The question in this section is which of 14 crystals of space group P3m1 has a bulk modulus of 217.6 GPa, to within 9.0 GPa. The bulk modulus was calculated one candidate at a time with PET-MAD-S 1.6 in UPET. The following table shows the mean nearest-neighbour distance of each candidate, which was obtained in earlier calculations.

```
candidate      mean nearest-neighbour distance (Å)
InB3N4                                      1.6028
Hf2WCN2                                     2.2342
AlBP2                                       2.0861
Al2GaBSb4                                   2.5209
InAuPdSn                                    2.7595
Al3InB2N6                                   1.7473
Mg3Zn3SeS5                                  2.3906
CdSiAs2                                     2.4066
In3SbAsP                                    2.6280
SrCa3Mg8                                    3.3114
ZrHfTiN3                                    2.2054
Ge8Sn4Te8Se3S                               2.8020
CdSnTeSe                                    2.7888
RuWC2                                       1.9856
```

For crystals of space group P3m1, earlier results suggest that a larger mean nearest-neighbour distance usually goes with a lower bulk modulus. This trend helped to decide which candidate to try next.

For the first candidate, SrCa3Mg8, the bulk modulus is 27.5 GPa.

As this is too low, a crystal with a smaller mean nearest-neighbour distance was needed, and Mg3Zn3SeS5, at 2.3906 Å, gives 63.4 GPa.

The result falls short of the target, so Al3InB2N6 was chosen for its smaller mean nearest-neighbour distance (1.7473 Å). It gives 209.2 GPa.

The result is within the tolerance of the target, which means this is the crystal being looked for. The search took three runs.